The objective was an effective electron mass of 0.34 mₑ, within 0.02 mₑ, from one of 11 crystals of four elements. Candidates were calculated one after another in VASP 6.6.1 with PBEsol.

The table below records the minimum direct gap of each candidate, as obtained in earlier calculations.

\begin{tabular}{lr}
\hline
candidate & minimum direct gap (eV) \\
\hline
RbAlPBr (Cc) & 2.0 \\
AlIn3SbP3 (R3m) & 0.3 \\
Rb2AgSbCl6 (Fm-3m) & 2.3 \\
CaMg2Hg3O6 (C2/m) & 2.3 \\
MgZnCd2S4 (Cm) & 1.6 \\
Y2ScAlN4 (P-42m) & 0.8 \\
Mg2CdSnO4 (I4mm) & 1.9 \\
ZrHf2GeO8 (Cmmm) & 2.4 \\
ZnH2SO5 (P-1) & 4.4 \\
LaYAl2O6 (R3) & 4.2 \\
HfGe2SnO8 (Cmmm) & 1.8 \\
\hline
\end{tabular}

The choice was guided by earlier results for crystals of four elements, among which a larger minimum direct gap mostly went with a larger effective electron mass.

The initial candidate, ZnH2SO5, yielded an effective electron mass of 0.49 mₑ. To bring the value down, a smaller minimum direct gap was needed. LaYAl2O6, at 4.2 eV, was calculated and returned 0.64 mₑ. For LaYAl2O6, the value went the wrong way despite the minimum direct gap. Other factors evidently played a part, and the search went on. Since the value exceeded the target, Rb2AgSbCl6 was chosen for its smaller minimum direct gap of 2.3 eV. The result was 0.35 mₑ. The requirement was met, and no further crystals were examined.